## Biaxial strain in the (0001) plane required for a given volume per atom in CaMg2Bi2 (P-3m1)

The search determines the biaxial strain in the (0001) plane at which the volume per atom of CaMg2Bi2 (P-3m1) reaches 29.25 Å³ to within 0.03 Å³, using PET-OMAD-S calculations in UPET. The computed data cover only the settings -0.5, 0, +0.5 and +1 %.

Run one, at 0 %, gives 29.45 Å³. The result is too high, and because stretching a crystal usually gives it more volume, the correction points toward -0.5 %. The run there gives 29.25 Å³. This is within the tolerance of the target, and the search ends.